Using the unnamed code and PBE, the density is calculated for candidates from a set of 11 crystals of space group Pmm2, one at a time, until a value within 0.3 g/cm³ of 2.2 g/cm³ is found.

The mean atomic mass of each candidate is already known and is listed below.

| candidate | mean atomic mass (u) |
|---|---|
| AlInSbN2 | 58.3 |
| Mg3Hf | 62.9 |
| Al5As | 35.0 |
| Zr2AlSe4 | 75.0 |
| Pd4B | 87.3 |
| AlGa5As6 | 68.8 |
| B | 10.8 |
| BiN | 111.5 |
| Cd2TeSe5 | 93.4 |
| Ir8O15 | 77.3 |
| Mg3Si | 25.2 |

For crystals of space group Pmm2, earlier results indicate that mean atomic mass and density mostly rise together: a higher mean atomic mass goes with a higher density. This relation is used to select candidates.

1. Starting with AlInSbN2, the calculation yields a density of 3.1 g/cm³.
2. Above target. Selecting a lower mean atomic mass: Al5As, mean atomic mass 35.0 u, result 3.0 g/cm³.
3. Since the value exceeds the target, the search moves to a lower mean atomic mass. Mg3Si, at 25.2 u, gives 2.1 g/cm³.

This crystal meets the criterion, which concludes the search.